Target: a volume per atom of 18.301 Å³ for WMoSe2S2 (P3m1), within 0.030 Å³. To get there, the biaxial strain in the (0001) plane is changed and each run is calculated in GPAW 26.7.0 with PBE+D3(BJ). The available settings are -0.75, 0, +0.75 and +1.5 %, and no others can be run.

Beginning with 0 %, the value comes out at 18.511 Å³.
Stretching a crystal usually gives it more volume. With the value too high, that points to -0.75 % as the next setting. Result: 18.285 Å³.
Target reached, and the search ends after two runs.
An interpolated estimate for exactly 18.301 Å³ is about -0.697 %.